This memo tracks a search through 15 crystals of three elements for an effective electron mass of 0.570 mₑ, within 0.020 mₑ. Each candidate is run separately with PBE+D3 in GPAW.

Earlier calculations give the following band gap for each candidate.

```
candidate         structure  band gap (eV)
Ga4Te3S                P3m1          0.487
InAlN2                 P3m1          0.927
Al4SbAs3               Amm2          0.791
CsBaI3     cubic perovskite          3.579
CsSrI3     cubic perovskite          3.704
AlInS3                  R32          1.444
CsGeBr3                 R3m          0.999
Al2InSb3               P3m1          0.622
Zn2TeS                  R3m          0.361
CdHgI4                P-4m2          1.562
K2SiF6                Fm-3m          7.393
CdHgBr4               P-4m2          1.804
GaAlP2                 P3m1          1.583
ZnSiN2                 P3m1          0.694
BaClF                P4/nmm          5.426
```

The choice is guided by earlier results for crystals of three elements, where a larger band gap usually came with a larger effective electron mass. Starting with Zn2TeS, we get an effective electron mass of 0.121 mₑ. Too low. Next is BaClF, whose band gap is larger at 5.426 eV, and it gives 0.563 mₑ. This is the crystal we were looking for, so the search stops after two runs.